# Finding a crystal with a chosen maximum zone-centre phonon frequency without LO shift among crystals of space group P2_1/m

Using UPET with PET-OMat-S, we calculate the maximum zone-centre phonon frequency without LO shift of one candidate at a time until one of the 14 crystals of space group P2_1/m comes within 20 cm⁻¹ of 717 cm⁻¹. Earlier calculations provide the bulk modulus for all candidates, listed here.

```
candidate   bulk modulus (GPa)
HfNiSiGe                127.82
AlBiS3                   40.59
Ti2BC                   202.74
Ir2SiGe                 189.57
PdPtSi2                 157.12
VMoGe4                  139.04
PtIrSiGe                176.89
Co2NiPd                 183.26
HfTiB2                  185.09
VPt2Si                  139.83
MnCoB2                  257.72
ZrHfRuN3                232.34
Ti2NiRuSi2              175.12
TiVCo2Si2               187.80
```

For crystals of space group P2_1/m, earlier results give a useful rule: the bulk modulus and the maximum zone-centre phonon frequency without LO shift mostly rise together, so a higher bulk modulus points to a higher maximum zone-centre phonon frequency without LO shift. We let this guide the search.

1. The search starts at PtIrSiGe, and the maximum zone-centre phonon frequency without LO shift we obtain is 397 cm⁻¹.
2. We fell short, so next comes ZrHfRuN3, whose bulk modulus of 232.34 GPa is higher. Its result is 620 cm⁻¹.
3. Drawing a straight line through the two latest results, we expect the target at a bulk modulus of about 256.46 GPa. We take MnCoB2, at 257.72 GPa, and obtain 724 cm⁻¹.

This crystal meets the target of 717 cm⁻¹ within the tolerance, so it is the one we were looking for. The search took three runs.